Searching among crystals of space group C2/m for a wanted mean nearest-neighbour distance

I tried to identify which of 11 crystals of space group C2/m has a mean nearest-neighbour distance matching 2.041 Å within 0.020 Å. For this I ran PBE calculations in VASP, one candidate at a time. Since the mean atomic mass was already available for all candidates, I collected it in this table.

\begin{tabular}{lr}
\hline
candidate & mean atomic mass (u) \\
\hline
Ni3Bi2S2 & 94.0 \\
HfTi2C3 & 51.7 \\
Fe5Ni2 & 56.7 \\
HfNb5N6 & 60.6 \\
CuSbS2 & 62.4 \\
Hf5Nb2N7 & 84.0 \\
AlAuS2 & 72.0 \\
Sb4PClO4 & 61.7 \\
Nb2V4N3 & 48.0 \\
FeRuBi2O6 & 67.1 \\
ZrSiSn2O8 & 40.4 \\
\hline
\end{tabular}

My choice was guided by a trend in earlier results for crystals of space group C2/m: those with a higher mean atomic mass mostly also have a larger mean nearest-neighbour distance.

The search started with Fe5Ni2, whose mean nearest-neighbour distance turned out to be 2.438 Å.

The value was too high. I therefore picked ZrSiSn2O8, with a lower mean atomic mass of 40.4 u, and got 1.923 Å.

From a linear estimate based on the last two results, the target should lie near a mean atomic mass of 44.1 u. The closest remaining candidate was Nb2V4N3, at 48.0 u, which gave 2.032 Å.

I took this crystal as the answer, having made three runs.